### Screening crystals of space group Amm2 for a target band gap

To find a band gap of 5.92 eV within 0.10 eV among 9 crystals of space group Amm2, we calculated the candidates one at a time with r2SCAN+rVV10 in the unnamed code. Before these calculations, all structures had been relaxed with PBE.

The candidates and their known values of mean atomic mass are listed below.

\begin{tabular}{lr}
\hline
candidate & mean atomic mass (u) \\
\hline
Be3CdO4 & 25 \\
MgBe3O4 & 14 \\
ZrCo2WO8 & 43 \\
TiCo2WO8 & 40 \\
PtIr3Si2Ge2 & 122 \\
HfCo2WO8 & 51 \\
Pd3PtSi2Ge2 & 89 \\
PtRu3Si2Ge2 & 87 \\
Co9Ag & 64 \\
\hline
\end{tabular}

The choice is guided by earlier results for crystals of space group Amm2, where the band gap is mostly smaller when the mean atomic mass is higher. First up is ZrCo2WO8. Its band gap comes out at 1.02 eV. Too low. We move to a lower mean atomic mass and try Be3CdO4 (25 u), which gives 2.67 eV. Since that is too low, we pick MgBe3O4, whose mean atomic mass is lower at 14 u. Its result is 5.89 eV. That fits, so the search stops with this crystal.